Among 12 crystals that contain selenium, which one has a maximum zone-centre phonon frequency without LO shift of 387.7 cm⁻¹, within 4.0 cm⁻¹? LDA calculations in SIESTA 5.4.2 are run for one candidate at a time.

Mean nearest-neighbour distance for each candidate, from earlier calculations:

\begin{tabular}{lrr}
\hline
candidate & structure & mean nearest-neighbour distance (Å) \\
\hline
HfPtSe3S & Pm & 2.4855 \\
MoSe2 & P6\_3/mmc & 2.5278 \\
WSe2 & P6\_3/mmc & 2.5336 \\
ZrHfSe4 & P-3m1 & 2.6585 \\
SnPb2Se3 & Immm & 2.9996 \\
MoTeSe & P-6m2 & 2.6271 \\
NbSe2 & CdI2 type & 2.5924 \\
In2SeS2 & P-3m1 & 2.5044 \\
Na2Li2TeSe & R3m & 2.7809 \\
MgHgTeSe & Pmm2 & 2.6531 \\
Zr2SeS3 & P3m1 & 2.5581 \\
CdHgSeS & P3m1 & 2.5470 \\
\hline
\end{tabular}

For crystals that contain selenium, earlier results indicate that the maximum zone-centre phonon frequency without LO shift is mostly lower where the mean nearest-neighbour distance is larger. The search uses this to decide which candidate to try.

Run 1 is NbSe2. Its maximum zone-centre phonon frequency without LO shift comes out as 311.7 cm⁻¹. Below the target. A smaller mean nearest-neighbour distance is needed, so In2SeS2 comes next, with 2.5044 Å. Its result is 275.7 cm⁻¹. In2SeS2 goes against the rule of thumb. Its result is further from the target. The mean nearest-neighbour distance alone does not decide. The search continues. Being too low, the result led to the choice of HfPtSe3S, a crystal with a smaller mean nearest-neighbour distance of 2.4855 Å, which yielded 388.2 cm⁻¹. This is the one that was looked for, with the target of 387.7 cm⁻¹ met.